At which pressure does the density of Cu6Pt (R-3m) come to 11.28 g/cm³, within 0.03 g/cm³? To answer this, r2SCAN calculations are run in VASP 6.6.1 at several settings. No run can be made at settings other than 0, 2.5, 5 and 10 GPa.

The first run, at 0 GPa, gives 11.14 g/cm³.

The next setting follows from the fact that pressure raises the density. Since the value so far is too low, the run is made at 5 GPa, and the result is 11.44 g/cm³.

A straight line through the last two runs reaches the target at about 2.3 GPa. The nearest available setting is 2.5 GPa, which gives 11.29 g/cm³.

The search is complete after three runs, because this value is within the tolerance.